The aim is to identify, among 13 crystals of space group R-3, a crystal with an entropy at 298 K within 0.50 J/(K·mol of atoms) of 30.50 J/(K·mol of atoms). The entropy at 298 K is obtained with PET-OMAD-S in UPET for a single candidate at a time.

The mean nearest-neighbour distance of each candidate, known from earlier calculations, is listed in the table below.

```
candidate  mean nearest-neighbour distance (Å)
CaZnC2O6                                 1.478
ZnGeO3                                   1.902
MgSiSe3                                  2.491
MgTiSe3                                  2.559
MgTiS3                                   2.407
GaInF6                                   1.922
ZnPdF6                                   1.937
ZnCdC2O6                                 1.473
MgTiO3                                   1.898
AlGaF6                                   1.825
Pd3PtAs8                                 2.455
MgSiS3                                   2.339
NaLiN2O6                                 1.459
```

Within crystals of space group R-3, earlier calculations show that a higher entropy at 298 K mostly accompanies a larger mean nearest-neighbour distance. Candidates are chosen with this in mind. ZnPdF6 is calculated first and gives 23.65 J/(K·mol of atoms). The value lies below the target. The search therefore turns to MgTiS3, whose mean nearest-neighbour distance of 2.407 Å is larger, and obtains 27.55 J/(K·mol of atoms). Being too low, this result points to a crystal with a larger mean nearest-neighbour distance. The choice falls on MgTiSe3 (2.559 Å), which yields 35.85 J/(K·mol of atoms). On a linear estimate from the two most recent results, the target corresponds to a mean nearest-neighbour distance near 2.461 Å. The closest remaining candidate is Pd3PtAs8, at 2.455 Å. Its result is 30.77 J/(K·mol of atoms). Its value lies within the tolerance, and this crystal is accordingly the one that was sought. The search required four runs.